Formation energy of crystals that contain zinc: locating a target value

Problem: which of 12 crystals that contain zinc has a formation energy of -1.34 eV/atom, within 0.06 eV/atom? The formation energy is calculated with SevenNet-0 in SevenNet, one candidate at a time.

The mean atomic mass is already known for each candidate and is listed below.

```
candidate   structure  mean atomic mass (u)
ZnCu2PbS4       I-42m                 65.99
ZnAsS            Pnma                 57.45
Zn4CdO5           R3m                 45.39
ZnPbTe2          R-3m                131.94
MgZn3Se2S2       Amm2                 55.31
ZnCdSe2            Cm                 83.93
MgZn2CdO4          Cm                 41.43
ZnAlGaSe4         I-4                 68.28
MgZnSn2O6      Pmc2_1                 42.31
Mg5Zn2O7       I4/mmm                 26.02
BaCaMg2Zn2       Amm2                 59.46
MgZn3O4            Pm                 35.56
```

In earlier results for crystals that contain zinc, the mean atomic mass and the formation energy mostly rise together: a higher mean atomic mass, a higher formation energy. This trend guides the search among the candidates.

The first candidate is ZnAlGaSe4. Its formation energy comes out at -0.75 eV/atom.

The value is above the target. The next candidate, Zn4CdO5, has a lower mean atomic mass of 45.39 u and yields -1.35 eV/atom.

The tolerance is met, and the search ends with this crystal.